**Setting thickness of a film with (101) faces to obtain a target net spin moment per atom for CrSb2 (I4/mcm)**

The aim was to find the thickness of a film with (101) faces at which the net spin moment per atom of CrSb2 (I4/mcm) reached 1.25 μB, within 0.03 μB. Calculations with LDA in VASP were used to answer this. The crystal structures had been relaxed with PBE before these calculations. Calculations could be carried out only at 4.3, 6.5, 8.6 and 10.8 Å.

The search began at 10.8 Å, which gave 0.66 μB. A value that was too low came from the first run, which had used the setting at the end of the range. The search therefore continued with 8.6 Å on the only side left, and this run gave 0.73 μB.

The direction was right but the distance too short, so 4.3 Å was tried next and gave 1.24 μB. This met the tolerance, and no further runs were needed. In total, three runs were made.